At which pressure does the mean nearest-neighbour distance of HfWCN (R3m) come to 2.180 Å, within 0.001 Å? The question was answered with MACE-MPA-0 calculations carried out in MACE. Runs are available at 0, 5, 10 and 15 GPa and at no other settings, which means the setting in question can only be one of these.

At 0 GPa, the first value obtained is 2.200 Å. It is known that pressure usually brings the atoms closer together. With the current value too high, this pointed the search toward 5 GPa, and the run there gave 2.190 Å. From a straight line through the last two runs, the target should be reached at about 10.0 GPa. The next run is therefore made at 10 GPa, the nearest setting available, and gives 2.180 Å. That is close enough to 2.180 Å to fall within the tolerance, and no further runs were needed.

The following table gathers these runs, ordered as they were performed.

| pressure (GPa) | mean nearest-neighbour distance (Å) |
|---|---|
| 0 | 2.200 |
| 5 | 2.190 |
| 10 | 2.180 |